We want a crystal with a minimum direct gap of 1.757 eV, give or take 0.100 eV, from a set of 12 crystals of space group Pm. Each candidate gets its own SCAN calculation in VASP. Before the calculations, each structure was relaxed with r2SCAN.

The mean atomic mass of each candidate is known in advance and listed here.

```
candidate   mean atomic mass (u)
Al3InPN3                   33.60
AlIn2AsN4                  48.45
NaCuH2S2                   25.45
SiGe3Sn2N8                 42.53
NaAgH2S2                   32.83
GaInAsP                    72.61
Si3Ge12Sn                  67.16
TaNb2AsO10                 42.98
ZrSi3Ge2N8                 30.91
Si3Ge2PbN8                 39.20
NaAuH2S2                   47.68
NaLiH2S2                   16.01
```

In earlier results for crystals of space group Pm, the minimum direct gap was mostly smaller where the mean atomic mass was higher. This helps decide which candidate to try.

The search opens with NaAgH2S2, whose minimum direct gap is 2.022 eV. That is above the target. A crystal with a higher mean atomic mass should help, so Si3Ge2PbN8 (39.20 u) is next, giving 1.781 eV. This is the one. No further candidates are needed.